### Searching films with (11-20) faces for a given ionisation energy

Among 13 films with (11-20) faces, we seek an ionisation energy of 4.75 eV, within 0.06 eV. Each trial is one PBE+D3 calculation in GPAW. The geometries come from an earlier relaxation with another method, PBE.

Below, band gap for each candidate, taken from earlier calculations.

\begin{tabular}{lrrr}
\hline
candidate & crystal structure & film & band gap (eV) \\
\hline
AlH3(11-20) & R-3c & 4.5 Å & 3.0 \\
CdHgTeSe(11-20) & R3m & 4.6 Å & 1.8 \\
ZnS(11-20) & wurtzite & 5.8 Å & 2.8 \\
LiCuCl2(11-20) & P3m1 & 7.8 Å & 2.4 \\
GePb3C2(11-20) & P3m1 & 6.0 Å & 0.2 \\
Ga2AsP(11-20) & – & 8 Å, As at the surface & 1.7 \\
Al2PN(11-20) & P3m1 & 3.5 Å & 2.6 \\
Zn2TeSe(11-20) & P3m1 & 8.4 Å & 1.9 \\
MgZnCdTe3(11-20) & P3m1 & 9.1 Å & 1.8 \\
AlGaSbP(11-20) & R3m & 4.1 Å & 1.7 \\
Sr2IBrCl2(11-20) & R3m & 7.2 Å & 3.7 \\
GaInAs2(11-20) & P3m1 & 8.4 Å & 1.1 \\
Hg2PBr(11-20) & R3m & 8.7 Å & 1.3 \\
\hline
\end{tabular}

Earlier results for films with (11-20) faces show band gap and ionisation energy mostly rising together: a larger band gap, a higher ionisation energy. The next candidate is chosen accordingly.

Calculating ZnS(11-20) first yields an ionisation energy of 6.28 eV. Since the value is too high, GePb3C2(11-20) follows, its band gap being smaller at 0.2 eV. It yields 3.58 eV. Linear estimate from the last two results: a band gap of about 1.3 eV. The closest remaining candidate is Hg2PBr(11-20), at 1.3 eV. It gives 5.41 eV. A linear estimate places the target at about 0.9 eV in band gap. Of the remaining crystals, GaInAs2(11-20) (1.1 eV) is nearest. Result: 5.12 eV. The results so far and the rule guiding the search place the band gap of the wanted crystal between 0.2 eV and 1.1 eV. No untried candidate lies in this range, so the search ends without a match. The closest result was that of GaInAs2(11-20), at 5.12 eV.